**Tuning the minimum direct gap of LaHO (Fddd) by pressure**

Problem: find the pressure for which the minimum direct gap of LaHO (Fddd) equals 2.31 eV within a tolerance of 0.01 eV. Calculations use PBE in the unnamed plane-wave code. Consider only 0, 3, 6, 9 and 12 GPa, since runs at any other setting are not possible here.

Start with 0 GPa. The result is 2.37 eV. The first value is too high, and it was obtained at an end of the range. Only one direction is left. Setting 6 GPa gives 2.24 eV. The line through the two most recent results meets the target at roughly 2.8 GPa. Rounded to an available setting, this is 3 GPa, giving 2.31 eV. This lies within the tolerance, and the search ends.